At which biaxial strain in the (001) plane does the volume per atom of BaSe (rock salt) reach 34.8 Å³, within 0.1 Å³? We answer this with a series of PBEsol calculations in Quantum ESPRESSO 7.5. Only the settings -1.5, -0.75, 0, +0.75 and +1.5 % were available for the calculations, and any answer must be drawn from them.

A first calculation at 0 % gives 35.2 Å³.

The value so far was too high. Because stretching a crystal usually gives it more volume, the next run used -1.5 %, which gave 34.3 Å³.

From the last two runs, a linear estimate puts the target at roughly -0.67 %. At -0.75 %, the closest setting available, the result is 34.8 Å³.

This meets the target of 34.8 Å³ within the tolerance, and the search stops.